This section searches 11 crystals of four elements for one with a maximum zone-centre phonon frequency without LO shift of 551 cm⁻¹. A deviation of 20 cm⁻¹ is allowed. Each candidate is calculated separately with PET-MAD-S 1.6 in UPET. The table below lists the volume per atom of each candidate. These values come from earlier calculations.

```
candidate           volume per atom (Å³)
TaSi4Ge4C (Cm)                    19.288
TaWMo2As6 (Cm)                    18.129
ZrCu2WO6 (R-3)                    11.202
AlIn3SbAs3 (P3m1)                 28.503
Mg3Cd3Te5Se (P3m1)                33.364
Zr2Pb2N3F3 (Pmmm)                 15.078
BaIn2AgIr (I4mm)                  25.115
YScAl2N4 (R-3m)                   10.566
Ti2TaWN2 (P4mm)                   12.240
ZrNbRuC (P-6m2)                   14.688
BSbAsP (R3m)                      19.234
```

Earlier results for crystals of four elements show a trend. Those with a larger volume per atom mostly have a lower maximum zone-centre phonon frequency without LO shift. We use this to guide the choice.

The search begins with TaWMo2As6. Its maximum zone-centre phonon frequency without LO shift is 295 cm⁻¹.

The last result is below the target. So I looked for a smaller volume per atom. YScAl2N4 has a volume per atom of 10.566 Å³ and gives 735 cm⁻¹.

The last two results define a straight line. On this line, the target lies at a volume per atom of about 13.729 Å³. The next candidate is ZrNbRuC, with 14.688 Å³. It gives 554 cm⁻¹.

This crystal meets the target. No further candidates need to be checked.